This section locates the share of Nb replaced by Zr at which the calculated mean nearest-neighbour distance of SrNbO3 (cubic perovskite) equals 2.27 Å, within 0.01 Å. All runs use SevenNet-l3i5 in SevenNet 0.13.0. Runs can be carried out only at 0, 33.3, 66.7 and 100 %, with no intermediate settings.

We start at 66.7 % and obtain 2.24 Å. The value is too low. To learn which way to move, a second run at 100 % is made, giving 2.27 Å. The search is complete after two runs, since this value matches the target within the tolerance.